Finding the biaxial strain in the (001) plane that gives SrPb3 (Cu3Au type) a chosen mean nearest-neighbour distance

At what biaxial strain in the (001) plane does the mean nearest-neighbour distance of SrPb3 (Cu3Au type) come to 3.483 Å, within 0.005 Å? I answered this with PBEsol calculations in SIESTA. The calculations were limited to the settings -3, -2, -1 and 0 %. Any answer therefore refers to one of these values rather than to a point in between.

The first run, at -2 %, gives 3.449 Å.

It is known that stretching a crystal usually moves its atoms apart. As the result up to this point was too low, this pointed towards -1 %, which gave 3.485 Å.

As this falls within the tolerance, no further runs were needed.

If the runs are interpolated, a value of exactly 3.483 Å would occur at roughly -1.06 %.